We look for a crystal with a volume per atom of 28.597 Å³, within 0.400 Å³, among 9 crystals that contain cadmium. Each candidate is calculated separately with PBEsol, using VASP.

Each candidate's mean atomic mass, which is already available, is given in the table below.

| candidate | structure | mean atomic mass (u) |
|---|---|---|
| Cd3SbAs | Pm-3m | 106.78 |
| Cd2Hg2Te3S | Pm | 130.11 |
| Cd3Ag2Sn | C2/m | 111.95 |
| CdAl2O4 | R3m | 32.91 |
| Zn2Cd3Se5 | R3m | 86.28 |
| MgCd2AsP | P3m1 | 71.00 |
| CdCu3S4 | Amm2 | 53.91 |
| AlCdAuS4 | R3m | 66.37 |
| Cd3HgSe4 | P-43m | 106.71 |

The search is guided by a trend seen in earlier results for crystals that contain cadmium, where a higher mean atomic mass mostly comes with a larger volume per atom.

The first candidate is AlCdAuS4, and its volume per atom comes out as 20.815 Å³. Since the last result is too low, Cd3HgSe4 is chosen next for its higher mean atomic mass of 106.71 u. The calculation gives 28.424 Å³. This is the crystal the search was looking for, so no further candidates need to be checked.